The biaxial strain in the (0001) plane is sought at which the mean nearest-neighbour distance of Al4NiHg (R-3m) comes to 2.4445 Å (tolerance 0.0009 Å). Method: MACE-MPA-0 in MACE. Only the settings -3, -2, -1 and 0 % are available for runs.

At 0 %: 2.4523 Å. Value too high. Since stretching a crystal usually moves its atoms apart, next: -2 %, giving 2.4388 Å. A linear estimate puts the target at about -1.2 %, so -1 % is next and gives 2.4450 Å. The answer is -1 %, where the value is 2.4450 Å, found in three runs.